The shear modulus of crystals of space group P2/m: locating a chosen value

Here 12 crystals of space group P2/m are searched for a shear modulus of 37.5 GPa, within 4.0 GPa, with one candidate at a time calculated by PET-OMat-S in UPET 0.3.1. The volume per atom of each candidate is known from earlier calculations and is listed below.

```
candidate   volume per atom (Å³)
FeCoPd2                   13.617
HfTiNbVN4                 10.444
Zr4Si3Ge                  18.641
GaAlSb2                   30.625
Hf5TaN6                   11.487
ZrW2Mo                    17.182
Hf4Si3Ge                  18.117
HfTiN2                    10.748
Y4Sc3AlN8                 12.773
CoNi2RuSi8                13.688
HfNb2MoN4                 11.090
Ti4Si3Ge                  15.112
```

Since earlier results for crystals of space group P2/m show a larger volume per atom mostly going with a lower shear modulus, the candidates are chosen accordingly. First comes HfTiN2, with a shear modulus of 142.5 GPa. Too high a result calls for a larger volume per atom, and Zr4Si3Ge, with 18.641 Å³, gives 30.4 GPa. A straight line through the last two results puts the target at a volume per atom of about 18.141 Å³. Of those left, Hf4Si3Ge comes nearest (18.117 Å³), and it gives 40.0 GPa. The crystal thus meets the target within the tolerance, and the search ended.